### Finding a crystal with a chosen band gap among crystals that contain strontium

The question is which of 9 crystals that contain strontium has a band gap of 4.7 eV, within 0.1 eV. I calculate the band gap for one candidate at a time with HSE06 in VASP.

The mean atomic mass is already known for each candidate:

```
candidate,structure,mean atomic mass (u)
NaSrI3,cubic perovskite,98.26
Sr2SeO,P4/mmm,67.55
SrCl2,fluorite,52.84
SrO,NiAs type,51.81
SrTe,zinc blende,107.61
SrTe,P6_3/mmc,107.61
SrTe,rock salt,107.61
Sr2SO,P4/mmm,55.82
SrO,rock salt,51.81
```

Among crystals that contain strontium, a higher mean atomic mass has mostly gone with a smaller band gap in earlier results. I let this guide my choice. My first calculation is for SrTe (P6_3/mmc). It gives 2.9 eV. The last value is too low. I continue with Sr2SeO, whose mean atomic mass of 67.55 u is lower, and get 3.1 eV. The value is below the target. I move to SrO (rock salt), whose mean atomic mass is lower (51.81 u), and obtain 4.7 eV. With this crystal the target is met, and I end the search after three runs.